At which pressure does the maximum zone-centre phonon frequency without LO shift of HC2 (P2_1/c) come to 3218.0 cm⁻¹, within 3.0 cm⁻¹? This is determined with r2SCAN+D3(BJ) in the unnamed code. Runs exist for 0, 1, 2 and 3 GPa and for no other setting.

Starting at 0 GPa, the result is 3195.7 cm⁻¹.

The value from the first run, made at an extreme setting, is below the target. The search therefore moves to the settings on one side, starting with 2 GPa, which gives 3239.7 cm⁻¹.

A linear estimate from the last two runs puts the target at about 1.0 GPa. The nearest setting available is 1 GPa, which gives 3218.8 cm⁻¹.

This is within tolerance of the target, and the search ends.